Among 11 crystals of space group C222 that contain phosphorus, which one has a band gap of 1.55 eV to within 0.07 eV? I find out by calculating candidates one by one with r2SCAN, in VASP 6.6.1. The following table collects the volumes per atom of the candidates, taken from earlier calculations.

| candidate | volume per atom (Å³) |
|---|---|
| AlGaIn4Bi4P2 | 31.78 |
| Sc4Cu2AsPSe4 | 25.20 |
| AlGa2In2P5 | 22.39 |
| In6AsP5 | 26.17 |
| Ga6AsP5 | 20.61 |
| Al6SbAs4P | 23.44 |
| AlIn4BBi4P2 | 29.75 |
| In4Cu2AsPSe4 | 25.44 |
| Al5InP6 | 21.25 |
| Al2B4P5N | 13.01 |
| Al4Cu2AsPSe4 | 21.60 |

The choice is guided by a trend seen earlier for crystals of space group C222 that contain phosphorus. Where the volume per atom is larger, the band gap is mostly smaller.

The first candidate is Ga6AsP5, and its band gap comes out as 1.78 eV.

To bring the value down I take AlGa2In2P5, whose volume per atom of 22.39 Å³ is larger. It yields 1.74 eV.

From the last two results, a straight line points to a volume per atom of about 30.84 Å³. I take AlGaIn4Bi4P2, whose volume per atom of 31.78 Å³ is the closest remaining, and get 0.00 eV.

A straight line through the last two results puts the target at a volume per atom of about 23.42 Å³. Of the candidates left, Al6SbAs4P comes nearest with 23.44 Å³, and it gives 1.52 eV.

So this is the crystal the search was meant to find.